Which of 15 crystals with the Heusler structure has a maximum zone-centre phonon frequency without LO shift of 166.69 cm⁻¹, within 10.00 cm⁻¹? To answer this, I calculated the maximum zone-centre phonon frequency without LO shift of one candidate after another with PBEsol in the unnamed plane-wave code.

For reference, the candidates and their volume per atom, known from earlier calculations, are:

```
candidate,volume per atom (Å³)
Ac2ZnPb,31.668
Al2CoAu,13.556
Al2PtIr,13.891
LiPd2Ge,13.418
Ac2ZnSn,30.795
LiIn2Sn,24.137
TiNbMo2,15.785
Ta2CdMo,17.331
Ac2ZnGe,28.152
ScZn2Au,15.747
LiSc2Ru,16.819
FeRu2Si,12.426
Ti2CrPt,14.157
Al2NiCu,12.225
Al2CuRh,13.090
```

I picked the next candidate using a trend seen in earlier results for crystals with the Heusler structure, where those with a larger volume per atom mostly have a lower maximum zone-centre phonon frequency without LO shift.

The maximum zone-centre phonon frequency without LO shift of LiPd2Ge, the first candidate, is 405.19 cm⁻¹. Because this is too high, I picked Ac2ZnSn next, with a larger volume per atom (30.795 Å³). The calculation yields 114.17 cm⁻¹. Drawing a straight line through the two most recent results gives a volume per atom of roughly 27.659 Å³. I therefore calculated Ac2ZnGe (28.152 Å³), the nearest candidate left, and obtained 124.31 cm⁻¹. From a linear estimate based on the last two results, the target corresponds to a volume per atom near 17.106 Å³. The closest remaining candidate is Ta2CdMo, with 17.331 Å³. Its result is 194.08 cm⁻¹. The value is above the target. Moving to a larger volume per atom, I calculated LiIn2Sn, whose volume per atom is 24.137 Å³, and found 173.54 cm⁻¹. That is within the tolerance of the target, and I stopped the search at this crystal.